This section seeks the biaxial strain in the (10-10) plane at which SiC (P3m1) attains a density of 2.994 g/cm³, to within 0.020 g/cm³, using PBE as implemented in GPAW 26.7.0. Calculations are available only at -3, -1.5, 0, +1.5 and +3 %, so the answer can be given only in terms of these settings.

Starting at 0 %, the first run returns 3.156 g/cm³. The value obtained so far is too high, and since stretching a crystal usually lowers its density, the next run was placed at +1.5 %, which gave 3.078 g/cm³. Drawing a straight line through the two most recent runs places the target at roughly +3.1 %, so the next run is made at the nearest available setting, +3 %, and gives 3.002 g/cm³. With this value inside the tolerance, the search is complete, having taken three runs in total.

The table below summarises these runs, each listed in its place in the sequence of the work.

```
strain (%)  density (g/cm³)
0                     3.156
1.5                   3.078
3                     3.002
```